## Search for a given linear thermal expansion coefficient at 300 K in crystals that contain yttrium

Which of 11 crystals that contain yttrium reaches a linear thermal expansion coefficient at 300 K of 16.61 ×10⁻⁶/K, within 0.40 ×10⁻⁶/K? PBEsol calculations in Quantum ESPRESSO test one candidate at a time. The Debye temperature of every candidate is known from earlier calculations and listed below.

```
candidate  structure  elastic Debye temperature (K)
YTlS2           R-3m                          252.3
YSc2N3         P-3m1                          772.4
YScInN3         P3m1                          573.3
YHf2B6          R-3m                          745.5
YAlAg2       Heusler                          214.2
YCu2Pb       Heusler                          226.9
YScB4           Pmmm                          916.2
Y3ScS4         Pm-3m                          400.7
YAu2          I4/mmm                          221.1
LaY           P4/mmm                          195.7
NaYO2           R-3m                          494.0
```

Since a higher Debye temperature has mostly meant a smaller linear thermal expansion coefficient at 300 K for crystals that contain yttrium in earlier results, the next candidate is picked by its Debye temperature. First up is YScB4, at 5.93 ×10⁻⁶/K. Since the result falls short of the target, the next candidate is chosen with a lower Debye temperature. This is YTlS2, with a Debye temperature of 252.3 K, and its calculation yields 16.73 ×10⁻⁶/K. That matches the target of 16.61 ×10⁻⁶/K, so this is the crystal sought, found after two runs.